At which biaxial strain in the (001) plane does the minimum direct gap of HfSn3O8 (C222) come to 3.286 eV, within 0.007 eV? This was determined from r2SCAN calculations in VASP. Only a fixed set of settings can be used for the runs, namely -2.25, -1.5, -0.75 and 0 %.

At 0 %, a value of 3.235 eV is obtained.

A result that is too low at the edge of the range leaves only one direction open. Accordingly, -1.5 % was chosen next, giving 3.336 eV.

A linear estimate from the last two runs puts the target at about -0.76 %. The closest setting available, -0.75 %, was used and gives 3.289 eV.

The result is close enough to the target of 3.286 eV, and three runs were needed in total.